### Finding the biaxial strain in the (001) plane that gives NiCu3Au2Sn2 (Pm) the volume per atom we want

Suppose we want the volume per atom of NiCu3Au2Sn2 (Pm) to be 16.130 Å³, give or take 0.020 Å³. What biaxial strain in the (001) plane is needed? Calculations with MACE-MPA-0, using MACE 0.3.16, will tell us. You cannot pick any setting you like, though. A run can be carried out at 0, +1.2, +2.4 and +3.6 % only.

The first run, at 0 %, gives 15.877 Å³. At the moment the value is too low. It helps to recall that stretching a crystal usually gives it more volume. Following this, we choose +1.2 %, and the result is 15.995 Å³.

Fitting a straight line to the last two runs puts the target at about +2.6 %. Running at the nearest available setting, +2.4 %, we obtain 16.140 Å³. We have found it: +2.4 % gives 16.140 Å³, close enough to 16.130 Å³.